**Setting the volume per atom of NiS (rock salt) by varying the biaxial strain in the (001) plane**

At which biaxial strain in the (001) plane does the volume per atom of NiS (rock salt) reach 12.826 Å³, within 0.020 Å³? Calculations with r2SCAN in VASP answer this. Runs can only be done at -1, -0.5, 0, +0.5 and +1 %. Nothing in between is available.

Starting at 0 %, the calculation returns 13.025 Å³. The value so far is too high. Since stretching a crystal usually gives it more volume, the next run moves to −1 %, which gives 12.835 Å³. This lies within the tolerance, and the search ends.